To find out at which pressure the density of Te (R-3) equals 5.9 g/cm³ to within 0.1 g/cm³, a series of HSE06 calculations was run in VASP. Only the settings 0, 0.5, 1 and 2 GPa were available for the runs.

At 1 GPa, the first calculation gives 6.2 g/cm³. Physics gives a clear hint here: pressure raises the density. With the value too high, the next setting to try was 0 GPa, and it produced 5.5 g/cm³. Drawing a straight line through the last two results, the target would be reached at about 0.57 GPa. The closest setting available is 0.5 GPa, and it gives 5.9 g/cm³. This meets the target of 5.9 g/cm³ within the tolerance, which brought the search to an end.